### Matching a wanted electron affinity among films that contain sulfur

Our task is to find, among 10 films that contain sulfur, a crystal whose electron affinity is 2.275 eV, within 0.080 eV. Each candidate is calculated in turn with HSE06@PBE, using GPAW. We did not relax the structures with the same method: that step had already been done with PBE.

We start from values of band gap that were already calculated for every candidate:

| candidate | crystal structure | film | band gap (eV) |
|---|---|---|---|
| Na2Nb2SO5(10-11) | – | 9 Å, S at the surface | 4.270 |
| ZnS2(001) | Pa-3 | 12.0 Å | 2.476 |
| Al2Rh4S9(0001) | – | 8 Å, Al at the surface | 1.920 |
| CdZnS2(11-20) | P3m1 | 6.0 Å | 3.201 |
| Si5Te2S8(110) | – | 10 Å, Te at the surface | 2.498 |
| CdPbSeS(11-20) | R3m | 4.1 Å | 2.688 |
| Ga2S3(11-20) | R-3c | 6.2 Å | 2.140 |
| CaSO4(110) | F-43m | 9.1 Å | 5.759 |
| ZrSO(001) | P2_13 | 5.7 Å | 3.522 |
| Ge3TeSeS(010) | Cm | 4.0 Å | 1.524 |

Among films that contain sulfur, a larger band gap has mostly gone together with a smaller electron affinity in earlier results, and this guides our choice. We begin with Na2Nb2SO5(10-11), for which the calculation gives 2.858 eV. Too high, then, and so the next candidate should have a larger band gap. We take CaSO4(110) (5.759 eV) and find 2.224 eV. This crystal meets the requirement, which completes the search.